The elastic constant C33 of InN (wurtzite) should come to 160.6 GPa, within 6.0 GPa. Runs with PBEsol in Quantum ESPRESSO search for the biaxial strain in the (0001) plane that gives it. Runs are possible only at 0, +1.5, +3 and +4.5 %.

First run at 0 %: 223.0 GPa. Because the first run already sits at the end of the available range and its result is too high, the search continues on the one remaining side with +3 %, which yields 170.7 GPa.

Right direction, not far enough. Next is +4.5 %, which gives 143.2 GPa. The results for +3 % and +4.5 % lie on either side of the target 160.6 GPa, but neither is within tolerance. The closest is +3 % at 170.7 GPa. A straight line between the two results reaches the target at about +3.6 %.